Searching crystals that contain arsenic for a target mean nearest-neighbour distance

Among 12 crystals that contain arsenic, the question is which has a mean nearest-neighbour distance of 2.401 Å, within 0.007 Å. To answer it, candidates are calculated in turn with PET-OMat-S+D3(BJ) in UPET 0.3.1.

The table below lists each candidate with its mean atomic mass, which is known in advance.

| candidate | structure | mean atomic mass (u) |
|---|---|---|
| Ga4SbAs3 | P6_3mc | 78.18 |
| AlGa7As6P2 | R3 | 64.16 |
| AsSe | P-3m1 | 76.95 |
| Al2AsP | Pmn2_1 | 39.96 |
| Al3AsP2 | Pmm2 | 36.30 |
| Al2Ga3As5 | Imm2 | 63.77 |
| In4AsP2N | R3m | 76.27 |
| SiPbAs2 | R3m | 96.28 |
| As4P3I3 | Cm | 77.33 |
| Al4As3P | Cm | 45.46 |
| In4AsP3 | R3m | 78.39 |
| InBAsN | P-6m2 | 53.64 |

Earlier data on crystals that contain arsenic show a tendency that helps here. Those with a higher mean atomic mass mostly also have a larger mean nearest-neighbour distance, and the next candidate is chosen accordingly. We begin with Ga4SbAs3. Its mean nearest-neighbour distance comes out as 2.487 Å. That is too high, so the next candidate has a lower mean atomic mass: AlGa7As6P2, with 64.16 u. It gives 2.400 Å. The search ends with this crystal, after two runs.